Runs at different values of the share of Zr replaced by Hf were performed with SevenNet-l3i5 in SevenNet in order to bring the density of BaZrO3 (cubic perovskite) to 7.57 g/cm³, within 0.08 g/cm³. The set of settings for which runs are possible is limited to 0, 25, 50 and 75 %.

The first calculation, at 25 %, gives 6.49 g/cm³. This value is too low. Since a single run does not show in which direction the setting must be changed, a second calculation is performed at 50 %, which gives 7.03 g/cm³.

The straight line through the two latest values crosses the target at roughly 75 %. Accordingly, 75 % is chosen as the nearest available setting, and 7.58 g/cm³ is obtained. This is within the tolerance of the target, 7.57 g/cm³, and the search was ended after three runs.